## Adjusting strain along [111] under uniaxial stress to reach a chosen transverse strain in KH (rock salt)

This search varies the strain along [111] under uniaxial stress for KH (rock salt). The target transverse strain is −0.535 %, within 0.060 %. Each run is a calculation with MACE-MPA-0 in MACE. Only the settings -2, -1, +1 and +2 % can be computed.

The first run, at −1 %, gives 0.283 %. The value so far is too high. Since a crystal that is stretched in one direction usually shrinks across it, the next setting is +2 %. It gives −0.541 %. This lies within the tolerance. The search is complete after two runs.